Searching crystals of space group Cm that contain oxygen for a given effective electron mass

There are 8 crystals of space group Cm that contain oxygen to choose from. We look for one with an effective electron mass of 0.10 mₑ, within 0.01 mₑ, calculating one candidate at a time with LDA in CP2K 2026.2. The calculations start from structures relaxed with another method, r2SCAN.

The minimum direct gap of each candidate has been calculated before. The table that follows reports these results.

```
candidate       minimum direct gap (eV)
Sc2Al3InCd3O12                      1.9
Mg3Zn3Cd2O8                         0.5
LaY5Al2O12                          4.5
Mg3Sc2Al3InO12                      3.6
MgVAsO6                             2.1
ScGaO3                              2.8
MgZn3Cd2O6                          0.4
CaMg2ZnCd2O6                        1.2
```

For crystals of space group Cm that contain oxygen, previous results link the two properties. A larger minimum direct gap usually comes with a larger effective electron mass. This guides the choice.

Starting with Mg3Zn3Cd2O8, we obtain 0.18 mₑ. Since the value is too high, the next candidate should have a smaller minimum direct gap. For MgZn3Cd2O6 (0.4 eV), the result is 0.11 mₑ. The tolerance is satisfied. The search ends with this crystal.